Worked example: which of the crystals of the WC type has the wanted density

We are given 17 crystals of the WC type. We look for one whose density equals 4.18 g/cm³ to within 0.50 g/cm³. Each candidate is calculated separately with SevenNet-0 in SevenNet 0.13.0.

For all candidates, the mean atomic mass is known in advance. The values are as follows.

| candidate | mean atomic mass (u) |
|---|---|
| RhW | 143.38 |
| TiAl | 37.42 |
| NbP | 61.94 |
| MoP | 63.46 |
| BeAl | 18.00 |
| CoAg | 83.40 |
| NbAg | 100.39 |
| WP | 107.41 |
| WC | 97.93 |
| NbN | 53.46 |
| NiPt | 126.89 |
| NiMo | 77.32 |
| TiS | 39.96 |
| CuRh | 83.23 |
| CrN | 33.00 |
| TiN | 30.94 |
| AlSn | 72.85 |

Earlier results for crystals of the WC type show a trend. Those with a higher mean atomic mass mostly have a higher density. We use this to guide the choice.

A first calculation for WP yields a density of 12.13 g/cm³.

We are above the target. We therefore move to a lower mean atomic mass. The candidate TiS has 39.96 u and gives 4.48 g/cm³.

The result agrees with the target 4.18 g/cm³ within the tolerance. The search ends with this crystal after two runs.